Using PBEsol in ABINIT 10.8.3, we searched for the pressure at which Ni3Pd (Fm-3m) has a density of 10.185 g/cm³, within 0.030 g/cm³. Only 0, 3, 6 and 12 GPa are available as settings for the runs.

We started at 0 GPa. This gives 10.039 g/cm³. The current result is too low. Because pressure raises the density, the search moved to 6 GPa, which gave 10.319 g/cm³. The linear estimate is 3.1 GPa. The nearest setting we can use is 3 GPa. It gives 10.184 g/cm³. This is within the tolerance, and the search ends.